### Volume per atom of HfTiIr2Si4 (Pm) as a function of pressure

The question is this. At what pressure does the volume per atom of HfTiIr2Si4 (Pm) reach 14.34 Å³, within 0.02 Å³? We answer it with r2SCAN calculations in the unnamed code. Runs are only possible at 0, 1.5, 3, 4.5 and 6 GPa.

At 6 GPa, the starting point, the value is 14.24 Å³. So far the value is too low. Since pressure lowers the volume per atom, the search moves to 4.5 GPa. The result is 14.35 Å³.

That is close enough to 14.34 Å³. The search stops after two runs. To hit 14.34 Å³ exactly, one would need about 4.64 GPa, by interpolation between the runs.